Out of 10 films with (001) faces, which one has an ionisation energy of 6.813 eV (within 0.090 eV)? To find out, we calculated the ionisation energy for the candidates one after the other, using PBEsol in VASP. From earlier calculations we already know the mean nearest-neighbour distance for every candidate. These values are shown here:

| candidate | crystal structure | film | mean nearest-neighbour distance (Å) |
|---|---|---|---|
| Sb2O3(001) | Pccn | 8.1 Å | 2.005 |
| BaSe(001) | rock salt | 9.8 Å | 3.241 |
| KBrO4(001) | I4_1/a | 13.0 Å | 1.835 |
| LiScTe4(001) | P2_1/c | 10.4 Å | 2.794 |
| ScNbO4(001) | P2/c | 10.1 Å | 1.918 |
| SrS(001) | rock salt | 17.9 Å | 2.965 |
| PbS(001) | rock salt | 11.7 Å | 2.740 |
| MgZnO2(001) | – | 12 Å, Zn at the surface | 2.067 |
| LiAlO2(001) | P4_12_12 | 6.3 Å | 1.741 |
| CaS(001) | rock salt | 11.3 Å | 2.790 |

To pick candidates, we used a trend from earlier results for films with (001) faces. There, a larger mean nearest-neighbour distance mostly comes with a lower ionisation energy.

For SrS(001), our first candidate, we get an ionisation energy of 4.575 eV. The result is too low. KBrO4(001), with a mean nearest-neighbour distance of 1.835 Å, is a candidate with a smaller mean nearest-neighbour distance, and it gives 7.626 eV. A straight line through the last two results puts the target at a mean nearest-neighbour distance of about 2.136 Å. Of the candidates left, MgZnO2(001) comes nearest (2.067 Å), and it gives 5.854 eV. Drawing a straight line through the two latest results, we expect the target near a mean nearest-neighbour distance of 1.941 Å. The closest remaining candidate is ScNbO4(001) at 1.918 Å, which gives 6.776 eV. This crystal fits the target of 6.813 eV, and the search ends after four runs.